# Finding the pressure that gives KI (NiAs type) a chosen minimum direct gap

We asked at which pressure the minimum direct gap of KI (NiAs type) reaches 4.535 eV, to within 0.020 eV, and answered this with r2SCAN calculations in Quantum ESPRESSO 7.5. We did not relax the structures again. They had already been relaxed with PBE. The setting can take only the values 0, 1, 2 and 3 GPa, and no other values were available for the calculations.

At 3 GPa, the first calculation yields 4.766 eV.
Because the first run was made at an extreme setting and its value came out too high, the search can move in one direction only. With 1 GPa, the result is 4.542 eV.
This is within the tolerance of the target, and the search ends here.